Out of 15 crystals of four elements, we want the one with a maximum zone-centre phonon frequency without LO shift of 212.65 cm⁻¹, within 30.00 cm⁻¹. Calculations use MACE-MPA-0 in MACE 0.3.16 and treat one candidate at a time.

The mean nearest-neighbour distance of every candidate is already known from previous calculations. The values are collected here:

<table>
<tr><th>candidate</th><th>structure</th><th>mean nearest-neighbour distance (Å)</th></tr>
<tr><td>ScZnAlC2</td><td>P-4m2</td><td>2.23</td></tr>
<tr><td>Ba2HfNbO6</td><td>P4/mmm</td><td>2.26</td></tr>
<tr><td>Sr4ScNbSe8</td><td>C2/m</td><td>2.73</td></tr>
<tr><td>Zn2InAgSe4</td><td>Cm</td><td>2.52</td></tr>
<tr><td>BaSr2Sn3O9</td><td>P-3m1</td><td>2.22</td></tr>
<tr><td>CuAuSnBi</td><td>P2/m</td><td>2.75</td></tr>
<tr><td>HfTiS2O2</td><td>Cmmm</td><td>2.19</td></tr>
<tr><td>MnFePd3Pt3</td><td>P2/m</td><td>2.76</td></tr>
<tr><td>ScNbSi2O8</td><td>I-4m2</td><td>1.72</td></tr>
<tr><td>TaNbMo2P4</td><td>Amm2</td><td>2.46</td></tr>
<tr><td>Sc2AlGaSe6</td><td>R3</td><td>2.58</td></tr>
<tr><td>Li2TaOsO6</td><td>R3</td><td>1.98</td></tr>
<tr><td>Ti4AlInC2</td><td>P-6m2</td><td>2.33</td></tr>
<tr><td>Mg2SiGeN4</td><td>Pc</td><td>1.87</td></tr>
<tr><td>Cr3Fe3Ni2P2</td><td>P-4m2</td><td>2.34</td></tr>
</table>

Previous results for crystals of four elements indicate that the maximum zone-centre phonon frequency without LO shift is mostly lower when the mean nearest-neighbour distance is larger. That helps us choose among the candidates.

For Sc2AlGaSe6, the first crystal we calculate, the maximum zone-centre phonon frequency without LO shift is 280.47 cm⁻¹. The value exceeds the target, so Sr4ScNbSe8, with a larger mean nearest-neighbour distance of 2.73 Å, comes next and gives 275.76 cm⁻¹. The value exceeds the target. Next is MnFePd3Pt3, with a larger mean nearest-neighbour distance, namely 2.76 Å. The calculation gives 204.49 cm⁻¹. The search ends here, since this is the crystal we wanted.